Screening films with (001) faces for a target ionisation energy

This search covers 10 films with (001) faces. The target is an ionisation energy of 4.3 eV, within 0.1 eV. PBEsol calculations in Quantum ESPRESSO 7.5 are run for one candidate at a time. The candidates and their band gaps, known from earlier calculations, are shown in the table below.

```
candidate	crystal structure	film	band gap (eV)
LiCl(001)	rock salt	10.3 Å	5.92
NaBr(001)	rock salt	5.9 Å	4.35
NaI(001)	rock salt	12.8 Å	3.72
TiO2(001)	Pnma	18.1 Å	2.68
YTaO4(001)	P2_1	10.6 Å	2.56
MgSiO3(001)	C2/m	5.5 Å	2.91
BiPO4(001)	Cmcm	3.6 Å	3.07
YN(001)	–	7 Å, Y at the surface	0.23
Mg2ZnO3(001)	Immm	9.0 Å	1.38
Ta2ZnO6(001)	P4_2/mnm	9.2 Å	2.89
```

For films with (001) faces, earlier results link the band gap and the ionisation energy. Where the band gap is larger, the ionisation energy is mostly higher. This guides the selection. The search begins with Ta2ZnO6(001), which gives an ionisation energy of 7.8 eV. The target is lower than this result. A candidate with a smaller band gap is therefore chosen. YN(001), at 0.23 eV, gives 3.2 eV. From a linear estimate through the last two points, the target lies at a band gap of about 0.87 eV. Mg2ZnO3(001), at 1.38 eV, comes closest and returns 4.4 eV. The tolerance is met by this crystal. The search took three runs in total.